Calculations with PBEsol, run in VASP, are used to locate the biaxial strain in the (100) plane at which the mean nearest-neighbour distance of Sc2AlInN4 (I-4m2) comes to 2.11 Å, with a tolerance of 0.01 Å. Calculations are available at -0.8, 0, +0.8 and +1.6 % and at no other settings.

A first calculation is made at +0.8 % and returns 2.14 Å.

With the current result too high, the next step follows from the fact that stretching a crystal usually moves its atoms apart. That step is -0.8 %, and its value is 2.11 Å. Here the result agrees with the target of 2.11 Å to within the tolerance, and the search closes after two runs.